This search looks for the thickness of a film with (001) faces at which ZnO (rock salt) reaches a minimum direct gap of 2.220 eV, within 0.004 eV. I ran the calculations with PBEsol in FLEUR MaX-R8.1. In this setup, runs are possible only at 4.3, 8.5, 12.8 and 17.1 Å.

I began with a run at 12.8 Å, which gave 2.228 eV. The value is above the target. To find the direction, I tried 8.5 Å, which gave 2.239 eV. Since the value moved away from the target, I went to 17.1 Å on the opposite side and obtained 2.218 eV. The result lies within the tolerance of the target, so no further runs are needed.